**Locating a crystal with a chosen ionisation energy among films that contain silicon**

This protocol describes a search through 8 films that contain silicon for an ionisation energy of 4.87 eV, within 0.10 eV. The candidates are calculated one by one with VASP at the PBE level.

Previous calculations provide the band gap of all candidates, and we summarise them in the table that follows.

| candidate | crystal structure | film | band gap (eV) |
|---|---|---|---|
| Si2GeSn3(010) | Imm2 | 8.6 Å, H-capped | 0.187 |
| Si3Ge2Sn2C3(11-20) | R3m | 3.6 Å | 0.755 |
| Si3C(11-20) | P3m1 | 6.8 Å | 0.192 |
| Si3Ge2(100) | C2/m | 5.7 Å, H-capped | 1.570 |
| Si2SO3(001) | – | 7 Å, S at the surface | 2.885 |
| Si2Ge(001) | C2/m | 4.5 Å, H-capped | 1.739 |
| SiGeSn2(11-20) | P3m1 | 8.6 Å, H-capped | 0.898 |
| SiGeO4(001) | P2_1 | 14.3 Å | 2.566 |

To guide the choice, we rely on a trend seen in earlier results for films that contain silicon: where the band gap is larger, the ionisation energy is mostly higher as well. We start with Si3C(11-20) and obtain an ionisation energy of 4.69 eV. We are below the target and go to a larger band gap: the calculation for Si3Ge2Sn2C3(11-20), with a band gap of 0.755 eV, yields 4.79 eV. The search is complete: this is the crystal we were after, found after two runs.